Among 14 crystals that contain lithium, one with a maximum zone-centre phonon frequency without LO shift of 198.01 cm⁻¹ is wanted. Results within 20.00 cm⁻¹ count as a match. The maximum zone-centre phonon frequency without LO shift comes from PBEsol calculations in VASP 6.6.1, done for one candidate after another.

We begin with known values. The following table gives the mean nearest-neighbour distance of each candidate from earlier calculations.

<table>
<tr><th>candidate</th><th>mean nearest-neighbour distance (Å)</th></tr>
<tr><td>SrLi2Ta2O7 (I4/mmm)</td><td>2.0329</td></tr>
<tr><td>NaLi5P2 (P3m1)</td><td>2.5126</td></tr>
<tr><td>Li2ZnCdF6 (R3)</td><td>1.9740</td></tr>
<tr><td>Cs2LiSbI6 (Fm-3m)</td><td>3.1707</td></tr>
<tr><td>LiAgPbN2 (P-4m2)</td><td>2.2532</td></tr>
<tr><td>CaLiAgS2 (I-4m2)</td><td>2.7272</td></tr>
<tr><td>Li8SnO6 (P6_3cm)</td><td>1.9497</td></tr>
<tr><td>NaLiBrCl (R3m)</td><td>2.6922</td></tr>
<tr><td>LiTaTe2 (P6_3/mmc)</td><td>2.8051</td></tr>
<tr><td>Li2InCd (Heusler)</td><td>2.8512</td></tr>
<tr><td>K3Li3AsP (R3m)</td><td>2.7718</td></tr>
<tr><td>CaLiGaP2 (I-4m2)</td><td>2.5739</td></tr>
<tr><td>BaLiBi (P-6m2)</td><td>3.0984</td></tr>
<tr><td>Na2Li2TeO (R-3m)</td><td>2.4657</td></tr>
</table>

Among crystals that contain lithium, a larger mean nearest-neighbour distance mostly goes with a lower maximum zone-centre phonon frequency without LO shift. This is known from earlier results. It helps us choose the next candidate.

The search begins with BaLiBi. Its maximum zone-centre phonon frequency without LO shift is 333.99 cm⁻¹.

Since the value is too high, the search moves to a larger mean nearest-neighbour distance. The next candidate is Cs2LiSbI6, with 3.1707 Å. It gives 202.08 cm⁻¹.

The result lies within the tolerance. This crystal is the answer, found after two runs.